The volume per atom of ScTlS2 (P6_3/mmc) as a function of biaxial strain in the (0001) plane

The question for ScTlS2 (P6_3/mmc) is at which biaxial strain in the (0001) plane its volume per atom reaches 22.2 Å³, within 0.1 Å³. We answer it with PET-OMAD-S calculations in UPET. The calculations can only be run at the following settings: -1, 0, +1 and +2 %.

A first calculation at +1 % yields 22.5 Å³. Our current result is too high. We know from physics that stretching a crystal usually gives it more volume. This points to 0 % as the next setting, and the calculation gives 22.2 Å³. This agrees with the target within the tolerance, which concludes the search.